This record follows a search through 11 crystals of three elements for a volume per atom of 18.42 Å³, within 0.30 Å³. Each candidate is calculated in turn with PBE, using VASP.

The mean atomic mass of each candidate is already known and is listed below.

| candidate | mean atomic mass (u) |
|---|---|
| LuNbO4 (P2/c) | 55.31 |
| TbCrSi3 (Cmmm) | 59.04 |
| CuAg2Sb (Pmm2) | 100.26 |
| LiTe2O6 (Fd-3m) | 39.79 |
| ZrCoF6 (Fm-3m) | 33.02 |
| Dy2InNi2 (P4/mbm) | 111.44 |
| Tb3Mn8Sn4 (P6_3mc) | 92.74 |
| MnRuAs (P-62m) | 76.98 |
| TaNb2P3 (P-6m2) | 76.61 |
| AlAuO3 (C2/c) | 54.39 |
| Hf3N2O3 (Cmcm) | 76.44 |

Among crystals of three elements, a higher mean atomic mass has mostly gone with a larger volume per atom in earlier results. We use this to pick the next candidate.

1. Starting with Dy2InNi2, we obtain 19.90 Å³.
2. Since the result exceeds the target, the next choice is CuAg2Sb, whose mean atomic mass of 100.26 u is lower. It yields 18.48 Å³.

The search therefore ends with this crystal.